Calculations with PBEsol in VASP are used to determine the share of W replaced by Ta at which the volume per atom of PtW3 (Pm-3n) equals 16.42 Å³, within 0.07 Å³. Calculations are available only at the following settings: 0, 16.7, 66.7, 83.3 and 100 %.

Run 1 is made at 16.7 % and gives 15.75 Å³. Being too low, and with the direction not yet known from one run, the result calls for a second run at 0 %. This gives 15.53 Å³. Linear estimation from the last two runs places the target near 68 %. The closest available setting, 66.7 %, gives 16.45 Å³. This meets the target within the tolerance. In total, three runs were needed.